## Searching crystals that contain selenium for a given band gap

Among 12 crystals that contain selenium, which one has a band gap of 1.273 eV to within 0.050 eV? I find out by calculating candidates one by one with r2SCAN+D3(BJ), in GPAW. The structures used here had been relaxed beforehand with PBE+D3(BJ), not with the method of the calculations themselves. For every candidate I already have the mean atomic mass, as the following table shows.

| candidate | structure | mean atomic mass (u) |
|---|---|---|
| Ga2SeS | P3m1 | 62.62 |
| Al4Te2SeS | P3m1 | 59.27 |
| InSe | P-6m2 | 96.90 |
| Al8Se5S3 | P3m1 | 44.18 |
| GaIn2Se2S | Cm | 81.56 |
| Bi4Sb4Te5Se6S | Pm | 123.34 |
| Al2SeS | P3m1 | 41.25 |
| CaSe2 | I4/mmm | 66.01 |
| AlGa4In3Se8 | P3m1 | 80.13 |
| As2Te2Se | C2/m | 96.80 |
| In2SeS | P3m1 | 85.17 |
| Ga8Se7S | P3m1 | 71.42 |

Among crystals that contain selenium, a higher mean atomic mass has mostly gone with a smaller band gap in earlier results. I let this guide which candidate to try. Beginning with In2SeS, I get 0.889 eV. The result stays under the target, so the next candidate should have a lower mean atomic mass. For CaSe2, with 66.01 u, I get 0.433 eV. The result for CaSe2 moved away from the target, against the rule of thumb, so mean atomic mass is not all that counts. I continue the search. To bring the value up I take Al2SeS, whose mean atomic mass of 41.25 u is lower. It yields 1.628 eV. A straight line through the last two results puts the target at a mean atomic mass of about 48.61 u. Of the candidates left, Al8Se5S3 comes nearest with 44.18 u, and it gives 1.557 eV. That is too high, so I turn to a crystal with a higher mean atomic mass: Al4Te2SeS, whose mean atomic mass is 59.27 u. It gives 1.227 eV. This is the crystal I was looking for.